Finding the biaxial strain in its plane that gives Hf2Pt2Se3S5 (single layer) its desired mean nearest-neighbour distance

At which biaxial strain in its plane does the mean nearest-neighbour distance of Hf2Pt2Se3S5 (single layer) reach 2.503 Å, within 0.001 Å? Calculations with PET-MAD-S 1.6+D3(BJ) in UPET 0.3.1 are used to answer this question. Calculations are available only at the following settings: 0, +0.75, +1.5 and +3 %.

An initial run is made at 0 %, and it gives 2.490 Å.

It is well established that stretching a crystal usually moves its atoms apart. As the current result was too low, the setting +0.75 % was the sensible next choice, and it returned 2.493 Å.

A straight line through the previous two results meets the target at approximately +3.25 %. Running at the nearest available setting, +3 %, gives 2.503 Å.

The result falls within the tolerance, which concludes the search.